This memo reports a search among 12 crystals of two elements for one with a volume per atom of 19.2 Å³, to within 0.4 Å³. Candidates are calculated one after another with RPBE using SIESTA 5.4.2. The mean atomic mass of every candidate is already known and is listed below.

| candidate | mean atomic mass (u) |
|---|---|
| Hf3N2 (R-3m) | 112.7 |
| CdAu4 (R-3m) | 180.1 |
| VC (rock salt) | 31.5 |
| NiO (R-3m) | 37.3 |
| SiC (NiAs type) | 20.0 |
| Al3W (I4/mmm) | 66.2 |
| Al2Co (Fddd) | 37.6 |
| Si3N4 (Fd-3m) | 20.0 |
| NiSi (P2_13) | 43.4 |
| Si2Sn (P3m1) | 58.3 |
| Ti3Pb (P6_3/mmc) | 87.7 |
| Ti2P (P-62m) | 42.2 |

Among crystals of two elements, a higher mean atomic mass has mostly gone with a larger volume per atom in earlier results, and the search uses this as a guide.

First up is VC, at 9.2 Å³.

Too low. Moving to a higher mean atomic mass, the next candidate is Hf3N2 (112.7 u), which gives 14.3 Å³.

The value is below target. A higher mean atomic mass should help, so CdAu4 (mean atomic mass 180.1 u) was run next and gives 19.3 Å³.

That matches the target of 19.2 Å³, and the search ends after three runs.